## Search among crystals that contain magnesium for a target band gap

Among 15 crystals that contain magnesium, one with a band gap of 1.312 eV is sought. The tolerance is 0.200 eV. Calculations use rVV10 in Quantum ESPRESSO and cover one candidate per run. For each candidate, the mean atomic mass is already known. It is given below.

```
candidate             mean atomic mass (u)
MgO (rock salt)                       20.2
LaMg (CsCl type)                      81.6
MgCdS2 (P-4m2)                        50.2
KMg2Ga (F-43m)                        39.4
MgZnCl4 (P2/m)                        38.6
MgHfAs2 (I-42d)                       88.2
MgSn3O4 (P4mm)                        55.6
Mg2Ni (antifluorite)                  35.8
MgCl2 (CdI2 type)                     31.7
MgZn2Ge3O6 (P3m1)                     39.1
Mg2Cu (antifluorite)                  37.4
MgCdO2 (P4/mmm)                       42.2
CaMgC2O6 (R-3)                        18.4
MgCd3Sn2O6 (P4mm)                     57.9
MgS (zinc blende)                     28.2
```

Among crystals that contain magnesium, a higher mean atomic mass mostly goes with a smaller band gap. Earlier results show this. The search uses it as a guide.

1. The first candidate is MgS. Its band gap comes out as 3.246 eV.
2. The last result is too high. A crystal with a higher mean atomic mass is next. This is MgCdS2, with a mean atomic mass of 50.2 u. It gives 1.851 eV.
3. A linear estimate from the last two results gives a mean atomic mass of about 58.7 u. The closest remaining candidate is MgCd3Sn2O6, with 57.9 u. Its result is 0.000 eV.
4. A straight line through the last two results puts the target at a mean atomic mass of about 52.4 u. Among those left, MgSn3O4 comes nearest, at 55.6 u. It gives 1.252 eV.

This is the crystal looked for. The search concludes.